The pressure at which Zr2TaNbO8 (P-4m2) attains a lattice parameter a of 3.5493 Å, within 0.0020 Å, is sought through calculations with PBEsol in VASP 6.6.1. The computed data cover only the settings 0, 2.5, 5 and 7.5 GPa.

The search starts at 5 GPa, with 3.5399 Å. With the current value too low, the search moves to 2.5 GPa, because pressure usually shortens the lattice parameters. This setting gives 3.5502 Å. As this lies within the tolerance, no further runs are needed. The search took two runs. The exact target of 3.5493 Å corresponds, by interpolation, to about 2.72 GPa.